Problem: at which pressure does the refractive index of CaTi2PbO6 (P4mm) reach 2.585, within 0.009? Calculations with PBE in VASP 6.6.1 answer this. The set of settings for which results can be obtained is limited to 0, 2.5, 5, 7.5 and 10 GPa.

The first run, at 0 GPa, gives 2.346. The first run used a setting at one end of the range, and its value was too low. Only settings on one side remain, so the next run uses 2.5 GPa. It gives 2.495. A straight line through the last two runs reaches the target at about 4.0 GPa. The nearest available setting is 5 GPa, which gives 2.555.

The step was in the right direction but too small. At 7.5 GPa, further along, the value is 2.588. This meets the target 2.585 within the tolerance. The search ends, having taken four runs. Interpolation between the runs gives about 7.27 GPa for exactly 2.585.